Using PBE+D3(BJ) in GPAW 26.7.0, we search for the biaxial strain in the (0001) plane at which the band gap of HfS2 (CdI2 type) equals 0.741 eV to within 0.020 eV. In answering this, we are restricted to the settings at which a run can be made, namely -3, -1.5, 0, +1.5 and +3 %.

The first run, at +3 %, gives 0.990 eV.

The first run was made at one end of the range of settings, and its value came out too high. Only settings on one side of it are left to try, so we turn next to 0 %, which gives 0.833 eV.

Fitting a straight line to the last two points, we expect the target at about -1.8 %, so the next run is at -1.5 %, the nearest available setting. It yields 0.744 eV.

Since this is within the tolerance of the target, the search ends at this point.